The aim is to identify one of 15 crystals of space group P4/mmm that contain nickel with a transverse speed of sound of 3.390 km/s, accurate to 0.050 km/s, and MACE-MPA-0 calculations in MACE are carried out candidate by candidate.

The table below lists the mean nearest-neighbour distance of each candidate, taken from earlier calculations.

| candidate | mean nearest-neighbour distance (Å) |
|---|---|
| MnNi6Pt | 2.53 |
| Al4CoNi2Pt | 2.51 |
| Co2NiPt | 2.57 |
| Fe2NiCuPt4 | 2.66 |
| Ti2NiRh | 2.63 |
| MnFeNi6 | 2.50 |
| InNi6Sn | 2.63 |
| MnZn2Al2Ni3 | 2.50 |
| Fe9NiPd2 | 2.52 |
| Co2NiIr | 2.54 |
| Fe2Ni9Pt | 2.51 |
| FeNiPd2 | 2.67 |
| La2AlNiO6 | 2.07 |
| AlTlNi2 | 2.66 |
| Fe2CoNi4Pd | 2.51 |

The choice of candidates was guided by earlier results for crystals of space group P4/mmm that contain nickel, in which a larger mean nearest-neighbour distance is mostly accompanied by a lower transverse speed of sound. The first calculation, for FeNiPd2, returns 2.813 km/s. Too low a result leads next to MnFeNi6, whose mean nearest-neighbour distance of 2.50 Å is smaller, and the calculation gives 3.419 km/s. This crystal is therefore the one that was sought, and the search ended there.